Search over pressure for a set volume per atom of Si5Ge3Sn2 (R3m)

The question is which pressure brings the volume per atom of Si5Ge3Sn2 (R3m) to 23.008 Å³, within 0.030 Å³. Calculations with PBEsol in VASP answer it. The available settings are 0, 0.5, 1 and 2 GPa. No others can be run.

The search starts at 0 GPa. The result is 23.191 Å³. So far the result is too high. Since pressure lowers the volume per atom, the next setting is 0.5 GPa. It gave 23.015 Å³. The result lies within the tolerance. No further runs are needed.